This search asks which of 10 crystals of space group C2 that contain oxygen reaches a minimum direct gap of 2.4 eV, with a tolerance of 0.1 eV. The calculations use PBE in Quantum ESPRESSO and treat the candidates one by one.

The formation energy of each candidate is already known from earlier calculations, and the table below lists it.

<table>
<tr><th>candidate</th><th>formation energy (eV/atom)</th></tr>
<tr><td>LaYTa2O8</td><td>−3.2340</td></tr>
<tr><td>LaScSi2O7</td><td>−3.1522</td></tr>
<tr><td>LaNb2AlO8</td><td>−2.8051</td></tr>
<tr><td>RbTlBi2O4</td><td>−1.1328</td></tr>
<tr><td>GePb2O6</td><td>−1.0011</td></tr>
<tr><td>SiGe2SnO8</td><td>−1.8157</td></tr>
<tr><td>Hf2GeO6</td><td>−2.7254</td></tr>
<tr><td>YScTa2O8</td><td>−3.1805</td></tr>
<tr><td>AlInN2O8</td><td>−0.7172</td></tr>
<tr><td>Li4TaSbO6</td><td>−2.0705</td></tr>
</table>

We can let earlier results guide the search. Among crystals of space group C2 that contain oxygen, those with a higher formation energy have mostly shown a smaller minimum direct gap.

We begin with GePb2O6, whose minimum direct gap comes out as 0.4 eV. To bring the value up toward the target, we pick a crystal with a lower formation energy, namely Hf2GeO6 with −2.7254 eV/atom. It yields 4.5 eV. A linear estimate from the last two results gives a formation energy of about −1.8422 eV/atom. The closest remaining candidate is SiGe2SnO8, at −1.8157 eV/atom. The result is 2.9 eV. Since the result is too high, the next candidate should have a higher formation energy. RbTlBi2O4, at −1.1328 eV/atom, gives 2.1 eV. This is where the search finishes, and it finishes without finding the crystal we wanted. From what we have learned so far, and following the rule behind the search, its formation energy ought to fall between −1.8157 eV/atom and −1.1328 eV/atom. None of the remaining candidates has a formation energy in that interval, so no further runs are needed. For reference, the best result came from RbTlBi2O4, at 2.1 eV.